For Cd3Te2S (I-4m2), the goal is a density of 5.42 g/cm³ within 0.01 g/cm³, and the biaxial strain in the (100) plane that gives it is sought through PBE calculations in GPAW. Runs are possible at -1, 0, +1 and +2 % only, so the answer has to be one of these settings.

The search begins at 0 %, with a result of 5.36 g/cm³. So far the result is too low, and because stretching a crystal usually lowers its density, the search moves to -1 %. There the calculation gives 5.42 g/cm³. Here the target of 5.42 g/cm³ is met within the tolerance, after two runs in total.